Volume per atom of CsCdF3 (cubic perovskite) as a function of strain along [001] under uniaxial stress

Task: find the strain along [001] under uniaxial stress that brings the volume per atom of CsCdF3 (cubic perovskite) to 18.65 Å³ (tolerance 0.01 Å³). Method: CHGNet 0.3.0+D3(BJ), program: the chgnet package. Only the following settings are available for calculation: 0, +1.2, +2.4 and +3.6 %.

Starting at +3.6 % gives 18.83 Å³.

The last result is too high, and stretching a crystal usually gives it more volume. Accordingly, +1.2 % is tried next. It yields 18.65 Å³. The deviation from the target 18.65 Å³ is within the tolerance. The search ends here.